Problem: which of 15 crystals of space group Pmn2_1 has a formation energy of -2.474 eV/atom, within 0.100 eV/atom? The formation energy is calculated with PBE in CP2K 2026.2, one candidate at a time. The table below gives the known mean atomic mass of each candidate.

| candidate | mean atomic mass (u) |
|---|---|
| NbVO5 | 31.98 |
| PdIrSi2 | 88.70 |
| Al2AsP | 39.96 |
| OsTeSe | 132.27 |
| TiWO4 | 49.28 |
| TiMoSi2 | 50.00 |
| ScTaO4 | 48.32 |
| ZrPtSiGe | 96.75 |
| AlCo2Sb | 66.65 |
| PdPtGe2 | 111.69 |
| Ti2SiPb | 82.75 |
| SiGeO4 | 27.45 |
| CoPtSi2 | 77.55 |
| Hf2SiPb | 148.07 |
| Sc2SnPbO6 | 51.18 |

Within crystals of space group Pmn2_1, earlier results show that candidates with a higher mean atomic mass mostly have a higher formation energy. The next candidate is chosen accordingly.

We start with ScTaO4. The result is -3.177 eV/atom.

Since the value is below the target, we move to a higher mean atomic mass and take CoPtSi2, whose mean atomic mass is 77.55 u. The result is -0.603 eV/atom.

From the last two results, a straight line places the target near a mean atomic mass of 56.30 u. Nearest among those left: Sc2SnPbO6 (51.18 u). Result: -2.334 eV/atom.

Fitting a straight line to the last two results gives a mean atomic mass of roughly 49.05 u. Of those left, TiWO4 (49.28 u) is nearest, and its value is -2.431 eV/atom.

The result is within the tolerance, so this is the crystal that was looked for.